# Tuning the transverse strain of Ga2SbAs (P-4m2) by strain along [001] under uniaxial stress

Calculations with PBE in GPAW 26.7.0 are used to find the strain along [001] under uniaxial stress that gives Ga2SbAs (P-4m2) a transverse strain of -0.160 %, with a tolerance of 0.030 %. Runs are available at -1, -0.5, +0.5 and +1 % and at no intermediate or further settings.

The run at +1 % is the first and gives -0.298 %.
The result so far is too low. Since a crystal that is stretched in one direction usually shrinks across it, the next run used +0.5 %, which gave -0.150 %.
This meets the target within the tolerance. The search stops here, with two runs made in total.